We seek the strain along [001] under uniaxial stress that brings the uniaxial stress of GaIn5As5N (Cm) to 0.6 GPa, within 0.1 GPa, using PBEsol calculations in VASP. Given: calculations can be carried out at -1.5, -0.75, +0.75 and +1.5 % and at no intermediate or further setting.

Run 1 (-1.5 %): -0.8 GPa.

The value is too low. Given that more stretching needs more tensile stress, the appropriate next setting is +0.75 %. The run with +0.75 % gives 0.4 GPa.

The last step went the right way but not far enough, so +1.5 %, further on, is next. It gives 0.9 GPa.

The available settings do not reach 0.6 GPa within the tolerance. The bracketing neighbours are +0.75 % and +1.5 %, and the closer of the two is +0.75 %, with 0.4 GPa. Joining the two results by a straight line, the target corresponds to about +1.05 %.